Search over strain along [010] under uniaxial stress for a target volume per atom of TiVO4 (Cmmm)

The target is a volume per atom of 10.38 Å³ for TiVO4 (Cmmm), with a tolerance of 0.01 Å³. The setting varied is strain along [010] under uniaxial stress, and each point is calculated with MACE-MPA-0 in MACE 0.3.16. The accessible settings are limited to -3, -2, -1 and 0 %.

Starting from −2 % gives 10.44 Å³.

The search moves to −3 %, because the value is too high and stretching a crystal usually gives it more volume. The result there is 10.38 Å³. That matches the target of 10.38 Å³ within the tolerance, and the search stops here.